At which share of Nb replaced by Ta does the elastic constant C12 of Rb2KNb3O9 (P3m1) reach 102 GPa, within 2 GPa? Calculations with PBEsol in the unnamed plane-wave code answer this. The available settings are 0, 33.3, 66.7 and 100 %, and no others.

At 0 %, the first run gives 79 GPa.

The first run sat at an end of the range. Its value was too low. So only the settings on one side are left. We try 66.7 % next and get 103 GPa.

The result is close enough to 102 GPa. The search ends after two runs.

Exactly 102 GPa would follow at about 63.9 %, by interpolation between the runs.